### Finding the biaxial strain in the (001) plane that gives HfNiSi (half-Heusler) a chosen mean nearest-neighbour distance

We want to know at which biaxial strain in the (001) plane the mean nearest-neighbour distance of HfNiSi (half-Heusler) reaches 2.496 Å, within 0.003 Å. We answer this with PBEsol calculations in VASP 6.6.1. Runs are available at -3, -1.5, 0, +1.5 and +3 % and at no other settings.

We begin at -1.5 % and obtain 2.462 Å. The value obtained so far is too low. Since stretching a crystal usually moves its atoms apart, the next run uses 0 %, which gives 2.477 Å. From the last two results, a linear estimate places the target at roughly +1.9 %. The run at +1.5 %, the nearest available setting, yields 2.494 Å. With this result inside the tolerance, we stop after three runs.

For reference, the runs are listed below in the order in which they were made.

| strain (%) | mean nearest-neighbour distance (Å) |
|---|---|
| -1.5 | 2.462 |
| 0 | 2.477 |
| 1.5 | 2.494 |